Determination of the share of Ge replaced by C at which Si2Ge2Sn (Cm) attains a specified mean nearest-neighbour distance

The question considered is which share of Ge replaced by C brings the mean nearest-neighbour distance of Si2Ge2Sn (Cm) to 2.04 Å, with a tolerance of 0.02 Å. It is answered by r2SCAN calculations in VASP. Results exist for the settings 0, 25, 50, 75 and 100 % only. Intermediate settings were not computed.

Starting at 100 %, the value obtained is 1.93 Å. A value that is too low at the outermost setting leaves only one direction open. This was the outcome of the first run, and the search continued with 75 %, which gave 2.04 Å. The search therefore ends, having required two runs in total.